**Dependence of the density of SiC (wurtzite) on biaxial strain in the (11-20) plane**

This search addresses the biaxial strain in the (11-20) plane at which SiC (wurtzite) attains a density of 3.21 g/cm³ (tolerance 0.01 g/cm³), using VASP at the PBEsol level. The search was confined to the discrete settings -2, -1, 0, +1 and +2 %.

The first run, at +2 %, gives 3.11 g/cm³. +1 % was tried next, because the value so far was too low and stretching a crystal usually lowers its density. It gave 3.16 g/cm³. A straight line through the last two runs reaches the target at about 0.0 %. The nearest available setting, 0 %, gives 3.21 g/cm³. The search is concluded at 0 %, where 3.21 g/cm³ meets the target. Three runs were performed in total.